# Finding the biaxial strain in its plane that gives GaS (single layer) the wanted minimum direct gap

Let's find which biaxial strain in its plane brings the minimum direct gap of GaS (single layer) to 1.364 eV, within 0.050 eV. The calculations use WC in FLEUR. Just so it's clear, the relaxation of the structures was done earlier, with PBE. Runs exist for 0, +1.2, +2.4 and +4.8 %. Those are the only settings we can pick from.

So first we try +2.4 %. That gives 1.820 eV. That's too high, but one run doesn't tell us which way to go, so we try 0 % next. It gives 2.348 eV. A linear estimate from the last two points puts the target near +4.5 %. So we go to +4.8 %, the closest available setting, and get 1.379 eV. That meets the target of 1.364 eV within the tolerance. The search took three runs in total.